Which of 12 crystals of space group Imm2 that contain selenium has a transverse speed of sound of 1.92 km/s, within 0.05 km/s? We calculate the transverse speed of sound for one candidate at a time, with PET-OMat-S in UPET 0.3.1. Here is the mean nearest-neighbour distance of each candidate, as known from earlier calculations.

```
candidate	mean nearest-neighbour distance (Å)
Cd3TeSeS	2.675
Zn4CdTe4Se	2.623
In2Se2S	2.517
Zn3SeS2	2.377
Al2Se2S	2.299
MgZnCd2Se4	2.571
Ta2SeC	2.375
Mg7SeS6	2.474
Zn3Te2Se	2.555
Cd5TeSe3S	2.680
ZnCd2Hg2Se5	2.639
Ga2Se2S	2.329
```

Among crystals of space group Imm2 that contain selenium, a larger mean nearest-neighbour distance mostly goes with a lower transverse speed of sound, as earlier results show. This guides our next pick. The first candidate is Cd3TeSeS. Its transverse speed of sound comes out as 1.71 km/s. We need a higher value, so we move to a smaller mean nearest-neighbour distance. Zn4CdTe4Se has 2.623 Å and gives 1.92 km/s. So this crystal is the one we want. The search ends.